# Search of crystals of three elements for a wanted band gap

For 10 crystals of three elements, the aim was to find one with a band gap of 1.69 eV, within 0.20 eV. The band gap was obtained one candidate at a time, with rev-vdW-DF2 in CP2K. Before these calculations, the structures were relaxed with PBEsol. For each candidate, the mean atomic mass, which was known beforehand, is given in the following table.

```
candidate,mean atomic mass (u)
ZrHf3O8 (Amm2),62.9
Nb2GaC (P6_3/mmc),66.9
Sc2Si2O7 (C2/m),23.5
Mg4Ta2O9 (P-3c1),40.2
Ta5W3C8 (R-3m),97.0
GeSn5N8 (Pm),55.6
Nb2AlC (P6_3/mmc),56.2
ZrHf3C4 (Cmmm),84.3
LiAgF4 (P2_1/c),31.8
TiSiGe (Fdd2),49.5
```

Among crystals of three elements, earlier results indicate that the band gap is mostly smaller where the mean atomic mass is higher. This served as a guide in the search.

1. The first candidate taken was Nb2GaC, and its band gap came out as 0.00 eV.
2. Too low a result was obtained, and the next candidate, TiSiGe, was picked for its lower mean atomic mass of 49.5 u. Its result is 0.00 eV.
3. Too low, so the search moved to a lower mean atomic mass, choosing LiAgF4 at 31.8 u. It gave 1.73 eV.

With this value the target of 1.69 eV is reached within the tolerance, and this crystal was taken as the answer after three runs.